# Worked example: choosing among films that contain tellurium by electron affinity

We want to find, among 14 films that contain tellurium, a crystal with an electron affinity of 3.4 eV, allowing 0.1 eV either way. The electron affinity is calculated one candidate after another with HSE06 in VASP. The calculations were done on structures relaxed beforehand with a separate method, r2SCAN.

The band gap of every candidate is already known from earlier calculations, and the values are collected in the following table.

<table>
<tr><th>candidate</th><th>crystal structure</th><th>film</th><th>band gap (eV)</th></tr>
<tr><td>GeSnSb2Te5(010)</td><td>Cm</td><td>6.2 Å</td><td>1.15</td></tr>
<tr><td>ZnHg4Te5(11-20)</td><td>R3m</td><td>6.8 Å</td><td>1.52</td></tr>
<tr><td>GeSn4Te4Se(11-20)</td><td>R3m</td><td>8.7 Å</td><td>1.06</td></tr>
<tr><td>Sc2GeTe4(100)</td><td>I-4m2</td><td>8.8 Å</td><td>1.17</td></tr>
<tr><td>Pb3TeSe2(010)</td><td>C2/c</td><td>19.8 Å</td><td>0.83</td></tr>
<tr><td>Cd2HgTe2Se(11-20)</td><td>P3m1</td><td>4.5 Å</td><td>2.36</td></tr>
<tr><td>PbTe(010)</td><td>NiAs type</td><td>11.6 Å</td><td>0.79</td></tr>
<tr><td>CdPb4Te5(110)</td><td>I4/m</td><td>14.2 Å</td><td>1.23</td></tr>
<tr><td>GaInTeS2(010)</td><td>Imm2</td><td>15.0 Å</td><td>2.70</td></tr>
<tr><td>Sn3TeSe2(100)</td><td>Immm</td><td>8.7 Å</td><td>0.95</td></tr>
<tr><td>Zn5Te4Se(010)</td><td>Cm</td><td>8.5 Å</td><td>2.75</td></tr>
<tr><td>Cd2TeS(11-20)</td><td>R3m</td><td>8.7 Å</td><td>2.25</td></tr>
<tr><td>Hg5TeSe4(100)</td><td>I-4m2</td><td>4.4 Å</td><td>1.75</td></tr>
<tr><td>CdHgTeS(11-20)</td><td>P3m1</td><td>4.4 Å</td><td>2.66</td></tr>
</table>

For films that contain tellurium, earlier results indicate that band gap and electron affinity mostly run against each other. A larger band gap tends to mean a smaller value of electron affinity, and we let this steer the search.

First we calculate GaInTeS2(010) and obtain an electron affinity of 3.0 eV. We are below the target and therefore move to a smaller band gap. For Hg5TeSe4(100), at 1.75 eV, we find 3.9 eV. A linear estimate from the last two points places the target at a band gap of roughly 2.28 eV. We therefore take Cd2TeS(11-20) (2.25 eV), the nearest of those left, and obtain 3.8 eV. The value lies above the target, so the next candidate should have a larger band gap. We take CdHgTeS(11-20), with 2.66 eV, and obtain 3.5 eV. This crystal is therefore the one we were looking for.